The aim is to find which of 12 crystals that contain oxygen has a maximum atomic orbital moment of 0.053 μB, within 0.002 μB. The maximum atomic orbital moment is calculated with PBEsol+SOC in VASP, one candidate at a time. The crystal structures were relaxed beforehand with a different method, HSE06. From earlier calculations, the maximum atomic spin moment is known for every candidate. The values are shown below.

```json
[
  {"candidate": "Mn2As2O7", "structure": "C2/m", "max. spin moment of an atom (μB)": 4.494},
  {"candidate": "RuPb2BiO6", "structure": "Fm-3m", "max. spin moment of an atom (μB)": 1.818},
  {"candidate": "SrMnTeO6", "structure": "P312", "max. spin moment of an atom (μB)": 2.675},
  {"candidate": "BiFeO3", "structure": "R3c", "max. spin moment of an atom (μB)": 3.645},
  {"candidate": "Lu2NiO4", "structure": "I4/mmm", "max. spin moment of an atom (μB)": 1.149},
  {"candidate": "ZrNiO3", "structure": "R-3", "max. spin moment of an atom (μB)": 1.548},
  {"candidate": "Mg4VO5", "structure": "I4/m", "max. spin moment of an atom (μB)": 2.541},
  {"candidate": "MgMnW2O8", "structure": "P2", "max. spin moment of an atom (μB)": 4.375},
  {"candidate": "Ba2LuRuO6", "structure": "Fm-3m", "max. spin moment of an atom (μB)": 1.824},
  {"candidate": "La2InFeO6", "structure": "R-3", "max. spin moment of an atom (μB)": 3.954},
  {"candidate": "V2CuO6", "structure": "P-1", "max. spin moment of an atom (μB)": 0.563},
  {"candidate": "HfVSn2O8", "structure": "Immm", "max. spin moment of an atom (μB)": 0.949}
]
```

In earlier results for crystals that contain oxygen, those with a larger maximum atomic spin moment mostly had a smaller maximum atomic orbital moment. The search relies on this trend when choosing candidates.

For the first candidate, Lu2NiO4, the calculated maximum atomic orbital moment is 0.065 μB. Because the last result is too high, the search moves to a crystal with a larger maximum atomic spin moment, namely ZrNiO3 (1.548 μB). The result is 0.158 μB. Contrary to the rule of thumb, ZrNiO3 gives a value further from the target. This shows that the maximum atomic spin moment does not decide the outcome alone, and the search goes on. Since the result is above the target, a crystal with a larger maximum atomic spin moment is chosen next. This is Mn2As2O7, whose maximum atomic spin moment is 4.494 μB, and its result is 0.000 μB. A straight line through the last two results places the target at a maximum atomic spin moment of about 3.506 μB. Of the remaining candidates, BiFeO3 comes nearest, with 3.645 μB, and it gives 0.026 μB. The last two results, joined by a straight line, indicate a maximum atomic spin moment of about 2.763 μB. The next candidate is therefore SrMnTeO6, whose maximum atomic spin moment of 2.675 μB is closest, and the calculation gives 0.022 μB. Here the rule of thumb fails: SrMnTeO6 moves the result away from the target. The maximum atomic spin moment alone cannot predict the outcome, so the search proceeds. Because the last result is too low, the search moves to a crystal with a smaller maximum atomic spin moment, namely RuPb2BiO6 (1.818 μB). The result is 0.052 μB. That result is within the tolerance, so this is the crystal that was sought.